The question addressed here is at which thickness of a film with (10-10) faces the ionisation energy of CdS (wurtzite) equals 6.358 eV to within 0.010 eV. Calculations with HSE06@PBE in GPAW are used to answer it. Structural relaxation preceded the calculations and was carried out with PBEsol. The available runs are restricted to the settings 3.6, 7.1, 10.7 and 14.3 Å.

The search starts at 10.7 Å, where the result is 6.564 eV. This is above the target, and a single run does not show in which direction to move. A second run is therefore made at 3.6 Å. It gives 6.358 eV. With this result the target of 6.358 eV is met within the tolerance, and the search ends.